## A search among crystals of four elements for a crystal with a given longitudinal speed of sound

The task is to find, among 9 crystals of four elements, a crystal with a longitudinal speed of sound of 7.88 km/s to within 0.20 km/s. Each candidate is calculated in turn with SevenNet-l3i5 in SevenNet.

The table below gives the volume per atom of each candidate, taken from earlier calculations.

```
candidate    structure  volume per atom (Å³)
TiTaV2C4          P2/m                   9.9
In4BiAsP2          R3m                  30.4
Cd5HgSe3S3        P3m1                  28.2
HfTiPb2O6        Fm-3m                  13.4
SiGe2SnO8         Pmmm                  10.0
Cs2TaNbO6       P4/mmm                  14.4
Zr4PdPt3Si4         Pm                  16.6
Cd2Hg2SeS3          Cm                  27.6
Al3Ga2In2P7      I-4m2                  22.4
```

Among crystals of four elements, a larger volume per atom has mostly gone with a lower longitudinal speed of sound in earlier results, which helped direct the search.

The first candidate is HfTiPb2O6, whose longitudinal speed of sound comes out as 5.18 km/s. Since the result lies below the target, we turn to a crystal with a smaller volume per atom, namely TiTaV2C4 (9.9 Å³), which yields 7.98 km/s. This is the crystal that was sought, and the search ends here.